## Adjustment of biaxial strain in the (11-20) plane to set the strain normal to the plane of CrN (WC type)

The aim was to find the biaxial strain in the (11-20) plane at which the strain normal to the plane of CrN (WC type) reached -1.4 %, within 0.2 %. This was answered with PET-OMAD-S calculations in UPET 0.3.1. Only the settings -2.4, -1.2, +1.2 and +2.4 % were available for the runs.

The first run, at +1.2 %, gave -0.8 %. The value so far was too high. Since a crystal that is stretched in a plane usually gets thinner across it, the next run used +2.4 %, which gave -1.5 %. With this the target was reached within the tolerance. The search took two runs in total.